Which of 11 crystals of space group P4/nmm that contain germanium has an elastic constant C33 of 236.9 GPa, within 8.0 GPa? We calculate the elastic constant C33 one candidate at a time with MACE-MPA-0 in MACE. The table below lists the formation energy for each candidate, taken from earlier calculations.

```
candidate	formation energy (eV/atom)
TaRuGe	-0.1334
Pd2IrRuGe2	-0.2098
BaIrGe	-0.5796
Pd2PtIrGe2	-0.3517
TaNiGe	-0.1606
ZrNiGe2	-0.5926
PdIrGe	-0.2645
SrGeN2	-0.4229
HfNiGe	-0.6943
ZrCoGe2	-0.5411
CaGeBP	-0.3199
```

Past results for crystals of space group P4/nmm that contain germanium point the way: a higher formation energy has mostly come with a higher elastic constant C33, and the choice follows from that.

To start, we calculate HfNiGe and get 223.8 GPa. That is too low, so a crystal with a higher formation energy is next: ZrNiGe2, whose formation energy is -0.5926 eV/atom. It gives 127.2 GPa. The result for ZrNiGe2 moved away from the target, against the rule of thumb, so the formation energy is clearly not all that counts. We carry on with the search. Since the value falls short of the target, we pick Pd2PtIrGe2, with a higher formation energy of -0.3517 eV/atom. Its result is 233.5 GPa. That matches the target of 236.9 GPa, and the search ends after three runs.